Determination of the share of N replaced by C at which Ta4Nb2N3 (Cm) attains a target lattice parameter a

The aim is to find the share of N replaced by C at which the lattice parameter a of Ta4Nb2N3 (Cm) equals 5.3392 Å to within 0.0060 Å. Calculations were performed with r2SCAN in VASP 6.6.1. The computed settings are restricted to 0, 33.3, 66.7 and 100 %.

A first run was made at 100 %. It gives 5.4185 Å.

A value that is too high at the very end of the range leaves only the settings on one side to be tried, and the search accordingly moved to 66.7 %, where the result was 5.3768 Å.

Drawing a straight line through the last two points places the target at about 37 %. The run at 33.3 %, the nearest available setting, gives 5.3375 Å.

This is within the tolerance, and the search ends after three runs.